To find, among 13 crystals that contain tantalum, the one with a mean nearest-neighbour distance of 2.165 Å, within 0.030 Å, I calculated the candidates one by one using LDA in SIESTA 5.4.2. The mean atomic mass was known beforehand for all candidates, and I have listed it in the table below.

| candidate | mean atomic mass (u) |
|---|---|
| TaAgS3 (Amm2) | 77.00 |
| TaCo2Rh (P4/mmm) | 100.43 |
| HfTa3Si4 (Pmm2) | 104.21 |
| TaPtAs2I2 (Pm) | 129.95 |
| Ba2TaAsO6 (P4/mmm) | 62.65 |
| Y2TaNbO8 (P2) | 48.30 |
| TaW2Mo (P4/mmm) | 161.15 |
| TaSn2Te6 (P-3m1) | 131.55 |
| Ta3NbN4O4 (Cm) | 62.98 |
| HfTaV2Ge2 (P4mm) | 101.10 |
| Cs3TaNb2O9 (P4mm) | 60.63 |
| TiTaO4 (Cmmm) | 48.80 |
| NaTaN2 (R-3m) | 57.99 |

For crystals that contain tantalum, earlier results show the mean atomic mass and mean nearest-neighbour distance mostly rise together: where the mean atomic mass is higher, the mean nearest-neighbour distance is mostly larger as well. That guided the choice.

1. The first candidate was HfTa3Si4, with a mean nearest-neighbour distance of 2.619 Å.
2. That is too high, so next I took a crystal with a lower mean atomic mass: NaTaN2, whose mean atomic mass is 57.99 u. It gave 2.181 Å.

This is therefore the crystal the search was meant to find, reached after two runs.